To find the strain along [001] under uniaxial stress at which Mg4Se3S (Pm) has a volume per atom of 24.92 Å³ (within 0.01 Å³), I ran a series of PBEsol calculations with VASP 6.6.1. The choice is restricted to -3.6, -2.4, -1.2 and 0 %, since those are the only settings at which runs can be made.

Starting at 0 %, the calculation yields 25.18 Å³. The value so far is too high, and since stretching a crystal usually gives it more volume, the next setting to try is -2.4 %, which gives 25.01 Å³. From a straight line through the last two runs, the target should be met at around -3.7 %. The closest setting is -3.6 %, and it gives 24.92 Å³. That falls within the tolerance, so no further runs are needed.